## Selecting a crystal by net spin moment per atom from among crystals of space group P4/mmm

The aim is to find, among 9 crystals of space group P4/mmm, one with a net spin moment per atom of 0.849 μB within 0.050 μB. Candidates are calculated one by one using PBE in VASP 6.6.1.

Each candidate's density of states near the Fermi level has already been calculated. The values are summarised in the table below.

| candidate | DOS within 0.2 eV of the Fermi level (states/eV per atom) |
|---|---|
| Ba2CrNiO6 | 0.603 |
| La2TiVO6 | 0.467 |
| BeFeNi2 | 0.531 |
| Ti2Nb2Co5Ni | 1.078 |
| Mn6InGeC2 | 0.761 |
| Fe3Co2Pt | 0.736 |
| Ba2VRuO6 | 0.346 |
| HfMoSe4 | 0.454 |
| Mn6ZnGe | 1.205 |

In earlier results for crystals of space group P4/mmm, crystals whose density of states near the Fermi level is higher mostly have a net spin moment per atom that is larger as well. This trend steers the search.

The search starts with Ba2VRuO6. Its net spin moment per atom comes out at 0.147 μB. Since the value is too low, Ba2CrNiO6 is tried next because of its higher density of states near the Fermi level of 0.603 states/eV per atom. Its result is 0.140 μB. The result for Ba2CrNiO6 moved away from the target, contrary to the rule of thumb, so the density of states near the Fermi level does not determine the outcome on its own. The search continues. Since the value is too low, Mn6InGeC2 is tried next because of its higher density of states near the Fermi level of 0.761 states/eV per atom. Its result is 0.868 μB. That matches the target within the tolerance, and the search stops.